**Thickness of a film with (010) faces as a means of setting the surface energy of FeB4 (Pnnm)**

The question taken up next concerns FeB4 (Pnnm): which thickness of a film with (010) faces gives it a surface energy of 3.065 J/m², to within 0.004 J/m²? It is settled by calculations with MACE-MPA-0 in MACE 0.3.16. Calculations are available at 5.3, 7.9, 10.5 and 13.2 Å and at no other settings.

We begin at 7.9 Å, where the calculation yields 3.091 J/m².

Too high as it stands, the result leaves open which direction to take, so a second calculation follows at 10.5 Å. It yields 3.067 J/m². With this result inside the tolerance, the search stops here, having taken two runs.